Cu3N (ReO3 type): the strain along [001] under uniaxial stress for a given mean nearest-neighbour distance

This search looks for the strain along [001] under uniaxial stress that gives Cu3N (ReO3 type) a mean nearest-neighbour distance of 1.875 Å ± 0.001 Å. The runs are made with PBEsol in Quantum ESPRESSO. Results can be obtained at -1, -0.5, 0, +0.5 and +1 % only.

At 0 %, the first calculation gives 1.882 Å. So far the value is too high. It is known that stretching a crystal usually moves its atoms apart. This points to -0.5 % as the next setting. The result is 1.878 Å. A linear estimate from the last two runs puts the target at about -0.87 %. The closest setting on offer is -1 %. It gives 1.875 Å. This is within the tolerance. The search ends.